## Screening crystals that contain nitrogen for a given band gap

I search 8 crystals that contain nitrogen for a band gap of 1.316 eV ± 0.100 eV, calculating one candidate after another with mTASK in VASP. Structures had been relaxed with r2SCAN prior to these runs.

Known values of the mean atomic mass for the candidates:

| candidate | structure | mean atomic mass (u) |
|---|---|---|
| CaMg2AsN | P4/mmm | 35.5 |
| Ca2HgC3N6 | C2/m | 33.4 |
| AlN | R3m | 20.5 |
| Al4InP4N | R3m | 36.1 |
| CaMg2BiN | P4/mmm | 62.3 |
| CaMg2SbN | P4/mmm | 44.9 |
| CaMg2PN | P4/mmm | 26.7 |
| GaAlN2 | Cm | 31.2 |

Guide for the choice: in earlier results for crystals that contain nitrogen, crystals with a higher mean atomic mass have mostly had a smaller band gap.

The search begins with CaMg2BiN, with a band gap of 0.872 eV. The result is below the target. Next is CaMg2SbN, whose mean atomic mass is lower at 44.9 u. It gives 1.250 eV. This crystal meets the target, which ends the search after two runs.